Target: a Debye temperature of 323.3 K, within 20.0 K. Candidates: 15 crystals that contain potassium. Method: PBEsol in Quantum ESPRESSO, one calculation at a time.

Known beforehand: the mean atomic mass of every candidate.

| candidate | structure | mean atomic mass (u) |
|---|---|---|
| K4TeSe | P4/mmm | 60 |
| RbKTc2O8 | I-4 | 37 |
| KClF4 | I4/mcm | 25 |
| K2PtCl4 | P4/mmm | 59 |
| KTlCl2 | P-3m1 | 79 |
| KMgF3 | cubic perovskite | 24 |
| KMgH3 | cubic perovskite | 13 |
| K2MgZnF6 | Fm-3m | 28 |
| KF | rock salt | 29 |
| KMnSb | P4/nmm | 72 |
| Rb3KBr4 | Pm-3m | 77 |
| K4HF3 | Pm-3m | 27 |
| KTaO3 | cubic perovskite | 54 |
| KLiF2 | P4/mmm | 21 |
| CsK3H4 | Pm-3m | 32 |

Earlier results for crystals that contain potassium show a trend. Those with a higher mean atomic mass mostly have a lower Debye temperature. This guides the choice.

For CsK3H4, the first candidate, the calculation gives 239.3 K.

The result is below the target. So the next pick is KLiF2, with a lower mean atomic mass of 21 u. It gives 426.5 K.

Linear estimate from the last two results: a mean atomic mass of about 27 u. The nearest remaining candidate is K4HF3 (27 u). Result: 330.6 K.

This is the crystal that was sought.